## Finding the share of In replaced by Al that gives In6TeSe3S2 (single layer) a set lattice parameter a

r2SCAN+D4 calculations in the unnamed plane-wave code are used to find the share of In replaced by Al at which In6TeSe3S2 (single layer) has a lattice parameter a of 6.6447 Å, to within 0.0200 Å. Runs are limited to 0, 16.7, 66.7, 83.3 and 100 %.

First run at 100 %: 6.4762 Å. The first run used a setting at one end of the available range, and its value came out too low. Only settings on one side remain, so the next run uses 66.7 %. It gives 6.6315 Å. That lies close enough to the target of 6.6447 Å, and the search stops here after two runs.